The question here is which of 11 crystals of space group I-42d that contain nitrogen has an effective electron mass of 0.86 mₑ, within 0.03 mₑ. We calculate the effective electron mass for one candidate at a time with PBEsol in VASP.

From previous calculations, we already know the band gap of every candidate. They are listed below.

```
candidate  band gap (eV)
CuPN2                1.8
B2PN                 2.2
NaPN2                4.6
LiPN2                3.6
CaSiN2               4.0
GaAlN2               2.9
GaInN2               0.4
BeSiN2               3.4
GeSn2N4              0.7
TiZnN2               1.6
MgSiN2               3.4
```

The choice is guided by a trend seen in earlier results for crystals of space group I-42d that contain nitrogen: the ones with a larger band gap mostly have a larger effective electron mass.

The first candidate, LiPN2, gives 0.44 mₑ. The result is below the target, so we move to a larger band gap and try NaPN2, at 4.6 eV. It gives 0.88 mₑ. The result falls inside the tolerance, so this crystal is the one we were after.